A crystal with a chosen substitution energy among tin-doped crystals

Finding which of the 11 tin-doped crystals has a substitution energy of 1.22 eV, within 0.20 eV, meant calculating the candidates one after the other, which I did with PET-OMat-S in UPET 0.3.1. For each candidate, the change in volume per atom is known from earlier calculations. Here they are:

```
candidate  crystal structure                      defect  change in volume (%)
In2Pt           antifluorite  Sn-doped, cell of 24 atoms                  3.68
ScAl2InN4                I-4  Sn-doped, cell of 32 atoms                 -0.36
Ag3SbS3                  R3c  Sn-doped, cell of 42 atoms                 -0.66
Zr2TaC2N              I4/mmm  Sn-doped, cell of 30 atoms                  0.44
WSiGe                 P4/mmm  Sn-doped, cell of 24 atoms                  2.04
Ti3In               P6_3/mmc  Sn-doped, cell of 24 atoms                 -0.14
Hf2Ti5N7                C2/m  Sn-doped, cell of 28 atoms                  2.30
Ga2InN3                 P3m1  Sn-doped, cell of 36 atoms                 -0.25
GaInS3                    Cm  Sn-doped, cell of 30 atoms                  1.22
Al2SbAs                P-4m2  Sn-doped, cell of 32 atoms                  0.38
Ge                  P6_3/mmc  Sn-doped, cell of 36 atoms                  1.45
```

Among tin-doped crystals, a larger change in volume per atom has mostly gone with a higher substitution energy in earlier results, which helped decide which candidate to try.

To begin with I took Sn-doped ScAl2InN4, which gave 0.40 eV. Since the result was below the target, I moved to Sn-doped Ti3In, with a larger change in volume per atom of -0.14 %, and got -0.68 eV. Sn-doped Ti3In did not behave as the rule of thumb suggested and moved the result away from the target. Evidently the change in volume per atom is not the whole story, and I kept going. To bring the value up, the next candidate needed a larger change in volume per atom, so I took Sn-doped GaInS3 (1.22 %), which gave 0.83 eV. A linear estimate from the last two results gives a change in volume per atom of roughly 1.57 %, so I took Sn-doped Ge, the nearest of those left at 1.45 %, and got 0.22 eV. The rule of thumb failed for Sn-doped Ge, whose result lay further from the target, so the change in volume per atom alone does not settle it. The search continued from that point. Being too low, the result pointed to a crystal with a larger change in volume per atom. That was Sn-doped WSiGe, at 2.04 %, with a result of 1.19 eV. That makes this crystal the one being looked for, and the search stops here.